## MgZnSn2O6 (R3): in-plane stress against biaxial strain in the (0001) plane

The task is to find the biaxial strain in the (0001) plane for which the in-plane stress of MgZnSn2O6 (R3) equals 6.68 GPa, allowing 0.70 GPa. Runs are done with PBE+D3 in CP2K 2026.2. Calculations are limited to the settings -2, -1, +1 and +2 %.

Began at -2 % and got -6.94 GPa. As the value is too low and more stretching needs more tensile stress, the search moves to -1 %. This gives -3.40 GPa. The last two runs, joined by a straight line, meet the target at roughly +1.8 %. Using +2 %, the nearest available, gives 6.25 GPa. Inside the tolerance, so search finished. Total: three runs.